For Ru (hcp), the biaxial strain in the (0001) plane was sought at which the Fermi velocity equals 6.42 ×10⁵ m/s, within 0.02 ×10⁵ m/s. The answer was obtained from r2SCAN calculations in the unnamed plane-wave code. Runs can only be carried out at the following settings: 0, +1, +2 and +3 %.

The first run, at 0 %, gave 6.77 ×10⁵ m/s.

Since the first run already used an extreme setting and its value came out too high, the search could only continue in one direction. The next run was made at +1 %, which gave 6.66 ×10⁵ m/s.

The last two runs, joined by a straight line, reach the target at about +3.2 %. The run at +3 %, the nearest available setting, gave 6.42 ×10⁵ m/s.

The search was finished after three runs: at +3 %, 6.42 ×10⁵ m/s was obtained, which meets the target of 6.42 ×10⁵ m/s.